Goal: find the biaxial strain in the (001) plane at which GeSn (zinc blende) has a density of 5.387 g/cm³, within 0.020 g/cm³. We use PBEsol calculations in VASP 6.6.1. Values are available at -3, -1.5, 0, +1.5 and +3 %. Other settings have no entries.

The search begins at 0 %, with a result of 5.564 g/cm³.

The last value was too high. It is known that stretching a crystal usually lowers its density. The next run therefore uses +1.5 %, and the result is 5.477 g/cm³.

By a straight line through the last two points, the target lies at about +3.1 %. Nearest setting: +3 %. Result: 5.398 g/cm³.

This is close enough to 5.387 g/cm³. The search is complete.